### Finding the biaxial strain in the (110) plane that gives LiIn2Ru (Heusler) a chosen Fermi velocity

The question now is at which biaxial strain in the (110) plane the Fermi velocity of LiIn2Ru (Heusler) reaches 6.08 ×10⁵ m/s, to within 0.02 ×10⁵ m/s. I answer it with PBEsol calculations in the unnamed code. For this question I work with the settings 0, +1.5, +3 and +4.5 % only, because those are the ones at which a run can be done.

The first run, at 0 %, gives 6.46 ×10⁵ m/s.

My first run used a setting at one end of the range, and the value came out too high. That leaves settings on one side only, so I try +1.5 % next, which gives 6.35 ×10⁵ m/s.

Drawing a straight line through the last two results, I expect the target near +5.2 %. I take the closest available setting, +4.5 %, and get 6.09 ×10⁵ m/s.

This is close enough to the target of 6.08 ×10⁵ m/s, and the search ends after three runs.